Finding the biaxial strain in the (0001) plane at which CrMoC2 (P6_3/mmc) reaches a set mean nearest-neighbour distance

Goal: a mean nearest-neighbour distance of 2.102 Å for CrMoC2 (P6_3/mmc), within 0.001 Å, by adjusting the biaxial strain in the (0001) plane. All runs use PET-OMat-S in UPET. Runs are possible at -0.5, 0, +0.5 and +1 %, and at no settings outside this list.

Starting at +0.5 %, I get 2.097 Å.

At this point the result was too low. It is known that stretching a crystal usually moves its atoms apart, so the next run used +1 % and gave 2.101 Å. With that, the target is met and no further runs are needed.